The task is to find, among 11 films with (001) faces, one with a density of states near the Fermi level of 0.25 states/eV per atom, within 0.05 states/eV per atom. Candidates are calculated one by one with PBE in VASP 6.6.1.

Below are the candidates with their mean nearest-neighbour distance, taken from earlier calculations.

\begin{tabular}{lrrr}
\hline
candidate & crystal structure & film & mean nearest-neighbour distance (Å) \\
\hline
Sr2VO4(001) & I4/mmm & 6.4 Å & 2.148 \\
Al12Mo(001) & Im-3 & 7.6 Å & 2.690 \\
Ti2Pd3(001) & Cmcm & 9.3 Å & 2.596 \\
Nb2Au5(001) & – & 12 Å, Nb at the surface & 2.807 \\
NiCu4(001) & – & 11 Å, Cu at the surface & 2.493 \\
VPt2(001) & Immm & 4.2 Å & 2.735 \\
FeB(001) & Pnma & 4.0 Å & 1.867 \\
TaC(001) & rock salt & 13.4 Å & 2.184 \\
NiSi(001) & Pnma & 11.3 Å & 2.285 \\
HfTa2C3(001) & Immm & 19.2 Å & 2.230 \\
ZrSi2(001) & Cmcm & 5.5 Å & 2.543 \\
\hline
\end{tabular}

We rely on a trend seen in films with (001) faces. There, the density of states near the Fermi level is mostly higher when the mean nearest-neighbour distance is larger. The trend applies only to films with (001) faces. The first candidate is Ti2Pd3(001). Its density of states near the Fermi level comes out at 0.98 states/eV per atom. Since the result is too high, the next choice is TaC(001), with a smaller mean nearest-neighbour distance of 2.184 Å. The calculation gives 0.28 states/eV per atom. Its result meets the target of 0.25 states/eV per atom. This crystal is the answer.